The question was which biaxial strain in the (0001) plane gave BaNiSe2 (R-3m) a mean nearest-neighbour distance of 2.809 Å, within 0.002 Å. It was answered with calculations using SevenNet-l3i5 in SevenNet. Calculations could be carried out only at -1, 0, +1 and +2 %.

The search began at +1 %, which gave 2.813 Å. Because stretching a crystal usually moves its atoms apart, a result that was too high indicated which side to search next. The workflow ran 0 % and obtained 2.803 Å. The target of 2.809 Å fell between the results of 0 % and +1 %, two neighbouring settings, and neither result was within the tolerance. The search therefore ended without a match. Of the two, +1 % came closest, with 2.813 Å. Interpolating linearly between the two results gave an estimate of about +0.6 % for the target.